Of 8 crystals that contain aluminium, I want the one whose formation energy is -2.01 eV/atom, within 0.07 eV/atom. Calculations with LDA in CP2K 2026.2 are done for one candidate at a time.

The volume per atom of each candidate is known from earlier calculations and is listed below.

| candidate | volume per atom (Å³) |
|---|---|
| AlGaIn2O4 (P-3m1) | 11.92 |
| Al2GaSb2P (Cm) | 25.10 |
| ScAl2Ga2N5 (C2/m) | 9.16 |
| Al2SnPbO6 (I-42m) | 10.26 |
| Al4Se3S (P3m1) | 23.23 |
| Al4SbAs2P (P3m1) | 23.14 |
| AlInBiAs (R3m) | 29.08 |
| Al6AsP2N3 (P3m1) | 14.88 |

Among crystals that contain aluminium, the volume per atom and the formation energy have mostly risen together in earlier results: where the volume per atom is larger, the formation energy is usually higher. The search uses this as a guide. First candidate: AlInBiAs, with a formation energy of -0.13 eV/atom. That is too high, so the next candidate should have a smaller volume per atom: Al2SnPbO6, with 10.26 Å³. It gives -2.25 eV/atom. The last two results, on a straight line, call for a volume per atom near 12.39 Å³. AlGaIn2O4 comes closest with 11.92 Å³ and gives -2.06 eV/atom. With this, the crystal that meets the target of -2.01 eV/atom is found, and the search ends.